For GeO2 (rutile), the minimum direct gap should reach 0.94 eV, within 0.02 eV. The biaxial strain in the (100) plane needed is found with LDA in SIESTA. Calculations are available only at 0, +1.5, +3 and +4.5 %.

At 0 %, the first run gives 1.28 eV. At the first setting, which lies at one end of those available, the value is too high. It follows that the next candidate is +1.5 %. This run gives 1.16 eV. By a straight line through the last two points the target lies at about +4.2 %. The run at +4.5 %, nearest to it, gives 0.95 eV. This meets the target of 0.94 eV within the tolerance after three runs.

The complete set of runs, in chronological order, is given in the table.

| strain (%) | minimum direct gap (eV) |
|---|---|
| 0 | 1.28 |
| 1.5 | 1.16 |
| 4.5 | 0.95 |